To identify, among 8 crystals that contain tin, a crystal with a minimum direct gap of 0.77 eV to within 0.06 eV, GLLB-SC calculations in GPAW 26.7.0 are carried out for one candidate after another. The crystal structures had previously been relaxed with rVV10.

Each candidate's mean atomic mass is known from the outset and appears in the table that follows.

| candidate | structure | mean atomic mass (u) |
|---|---|---|
| SnBiSbS4 | R3m | 83 |
| GeSnBr4 | P4/nmm | 85 |
| SnPbBr4 | P4/nmm | 108 |
| GeSnSeS | Pm | 76 |
| Sn3Pb3Te3SeS2 | Cm | 125 |
| Ge3Sn3Te3SeS2 | Cm | 92 |
| GeSnBi4Se8 | C2/m | 119 |
| SnPb3TeSe3 | Pm | 138 |

Which candidate to try is decided with reference to crystals that contain tin, for which earlier work shows that a higher mean atomic mass is mostly accompanied by a smaller minimum direct gap.

The calculation for GeSnBr4, the first candidate, yields 2.36 eV. The next candidate, Sn3Pb3Te3SeS2, has a higher mean atomic mass, namely 125 u, since the last result was too high. Its value is 0.81 eV. This is the crystal that was looked for, and no further candidates need be examined.